Setting the volume per atom of Mn4Al11 (P-1) through the biaxial strain in the (100) plane

Which biaxial strain in the (100) plane brings the volume per atom of Mn4Al11 (P-1) to 14.31 Å³ within 0.04 Å³? PBE runs in VASP 6.6.1 decide it. Choice of setting is restricted to 0, +1.2, +2.4 and +3.6 %.

First run at +2.4 %: 14.53 Å³. Because stretching a crystal usually gives it more volume and the current value is too high, +1.2 % is tried next. It gives 14.29 Å³. That meets the target of 14.31 Å³ within tolerance after two runs. Search complete. By interpolation between runs, 14.31 Å³ itself lies at about +1.30 %.